## Which of the crystals of space group P2 has the wanted formation energy

We search 9 crystals of space group P2 for a formation energy of −0.521 eV/atom, with a tolerance of 0.100 eV/atom. Candidates are calculated one by one using MACE-MPA-0 in MACE 0.3.16. Known values of the volume per atom from earlier calculations are given for all candidates in the table below.

| candidate | volume per atom (Å³) |
|---|---|
| Zr2TiTaSi8 | 15.273 |
| TiSiGeO6 | 16.966 |
| MgHfTa2O8 | 11.909 |
| Sc2TaNbO8 | 12.020 |
| MgZrTa2O8 | 12.048 |
| HfTi3O8 | 11.022 |
| MgTiTa2O8 | 11.377 |
| Zn2TeSe | 24.001 |
| LaScTa2O8 | 13.165 |

Earlier results for crystals of space group P2 show that those with a larger volume per atom mostly have a higher formation energy. This guides the choice of the next candidate.

First we calculate MgHfTa2O8: the formation energy is −3.215 eV/atom. The result falls short of the target. We pick a crystal with a larger volume per atom, Zn2TeSe at 24.001 Å³, and obtain −0.426 eV/atom. The search ends with this crystal, which meets the target after two runs.